**Band gap among crystals that contain germanium**

Question: which of 9 crystals that contain germanium has a band gap of 2.41 eV, within 0.20 eV? The band gap is calculated with PBE in VASP 6.6.1, one candidate at a time. The crystal structures were relaxed beforehand with a different method, PBEsol.

Known beforehand: the mean atomic mass of every candidate.

| candidate | structure | mean atomic mass (u) |
|---|---|---|
| PdPtSiGe | Pmc2_1 | 100.6 |
| CdGeSe3 | R3c | 84.4 |
| ZrHfSiGeO8 | I-4 | 41.5 |
| SiGe2Pb | P-4m2 | 95.1 |
| NiIrGe2 | P2_1/m | 99.0 |
| HfSiGe2O8 | Pm | 40.0 |
| SiGe3O8 | C2 | 31.2 |
| ZrHfGe2O8 | I-4m2 | 45.2 |
| CdGeB2C | Pmn2_1 | 43.7 |

Earlier results for crystals that contain germanium show a trend. Those with a higher mean atomic mass mostly have a smaller band gap. This guides the choice.

PdPtSiGe is calculated first. It gives 0.00 eV.

Since the result is too low, the next candidate has a lower mean atomic mass. This is ZrHfGe2O8, with 45.2 u. Its result: 4.32 eV.

Too high. Next comes a crystal with a higher mean atomic mass, SiGe2Pb (95.1 u). Result: 0.00 eV.

The value falls short. The choice moves to a lower mean atomic mass: CdGeSe3, at 84.4 u. It gives 0.00 eV.

After four runs, no crystal was found. The wanted crystal should have a mean atomic mass from 45.2 u to 84.4 u. This follows from the results and from the rule that guided the search. None of the remaining candidates falls in that window. The nearest value came from ZrHfGe2O8: 4.32 eV.